# Finding the biaxial strain in the (0001) plane that gives ZrSiC2 (P6_3mc) a chosen band gap

The question here is at which biaxial strain in the (0001) plane the band gap of ZrSiC2 (P6_3mc) reaches 2.070 eV, to within 0.010 eV. We answer it with GLLB-SC calculations in GPAW. Before these calculations, all structures had been relaxed using PBEsol. We can run calculations at 0, +1, +2 and +3 % and at no other settings.

We start at 0 %, which gives 1.806 eV.

The first setting tried sits at the edge of the range, and the result was too low. Only settings on one side are left to try. +2 % comes next and yields 1.978 eV.

A linear estimate from the last two runs gives about +3.1 %. The nearest setting we can use is +3 %, and it yields 2.068 eV.

With 2.068 eV at +3 %, the target of 2.070 eV is met, after three runs in total.